**Which biaxial strain in the (0001) plane brings AlGaPN (P3m1) to the desired in-plane stress**

The question was at which biaxial strain in the (0001) plane the in-plane stress of AlGaPN (P3m1) comes to 2.498 GPa, within 0.500 GPa. I answered it by calculations with PBEsol in Quantum ESPRESSO. Runs are possible only at the following settings: -2, -1, +1 and +2 %.

The first run, at +2 %, gave 4.524 GPa. With the result too high, I relied on the fact that more stretching needs more tensile stress. That points towards +1 %, which gave 2.345 GPa. As this is within the tolerance, no further runs were needed. The search took two runs in total.